Calculations with r2SCAN in VASP are used to find the biaxial strain in the (100) plane at which the mean nearest-neighbour distance of SiGe2Sn (Pm) comes to 2.4747 Å, within 0.0020 Å. The available runs cover -1.5, -0.75, 0, +0.75 and +1.5 % and nothing in between.

The first run, at 0 %, gives 2.4578 Å.

It is known that stretching a crystal usually moves its atoms apart. With the current value too low, the search moves to +0.75 % and obtains 2.4661 Å.

A linear estimate from the last two results points to about +1.53 %. We run the nearest available setting, +1.5 %, and get 2.4750 Å.

This result falls inside the tolerance, and the search stops here.